The aim is to find which of 13 crystals of space group P-1 has a minimum optical phonon frequency of 18.24 cm⁻¹, within 3.00 cm⁻¹. The minimum optical phonon frequency is calculated with PET-OMAD-S in UPET, one candidate at a time. From earlier calculations, the candidates have the following volumes per atom.

| candidate | volume per atom (Å³) |
|---|---|
| CuIr | 13.52 |
| La3SiI5 | 39.08 |
| Tl2SnSe3 | 29.30 |
| La3GeI5 | 38.82 |
| CaC2 | 15.49 |
| ReSb4 | 25.99 |
| In2AuSb2 | 24.61 |
| TaVSe5 | 20.80 |
| TaVS5 | 18.40 |
| V4AgBiO12 | 14.87 |
| Sb4Te3Se3 | 28.89 |
| V2GaBiO8 | 11.40 |
| ScV2GaO8 | 10.13 |

Earlier results for crystals of space group P-1 show that those with a larger volume per atom mostly have a lower minimum optical phonon frequency, which guides the choice.

TaVSe5 comes first and gives 61.44 cm⁻¹.

Too high, so we move to a larger volume per atom: Sb4Te3Se3, with 28.89 Å³, gives 37.81 cm⁻¹.

By a straight line through the two latest results, the target lies near a volume per atom of 35.59 Å³. La3GeI5, at 38.82 Å³, is nearest and gives 16.78 cm⁻¹.

This lies within tolerance, so this crystal is the one sought.